At what thickness of a film with (001) faces does the mean nearest-neighbour distance of W3Si4Ge2 (C2/m) reach 2.574 Å, to within 0.004 Å? We answer this with MACE-MPA-0 calculations in MACE. Since calculations could be done at 4.5, 9, 13.5 and 18 Å only, the question must be answered among these values.

At 4.5 Å, the starting point, the result is 2.494 Å.

Too low at the outermost setting: the remaining candidates all lie on one side. Moving to 9 Å, we obtain 2.543 Å.

That was in the right direction but fell short, so the next run is at 13.5 Å, further along, which gives 2.560 Å.

The last step went the right way but not far enough, so we move on to 18 Å. It gives 2.571 Å.

This is within the tolerance, so the search ends here.